This entry documents a search for the biaxial strain in the (0001) plane at which AlAgSeS (R3m) attains a minimum direct gap of 0.16 eV (tolerance 0.03 eV), using HSEsol in the unnamed plane-wave code. Before the present calculations, each structure was relaxed with PBE. Results exist for the settings -3, -1.5, 0, +1.5 and +3 % only. Intermediate settings were not computed.

The run at 0 %, the first of the series, gives 0.37 eV. As the result exceeds the target and its dependence is not yet known, a further run is made at -3 %. It gives 0.70 eV. A straight line through the last two runs reaches the target at about +1.9 %. The nearest available setting is +1.5 %, which gives 0.25 eV. A linear estimate from the last two results places the target near +2.4 %. The closest setting, +3 %, gives 0.16 eV. This value lies within the tolerance of the target, and the search stops after four runs.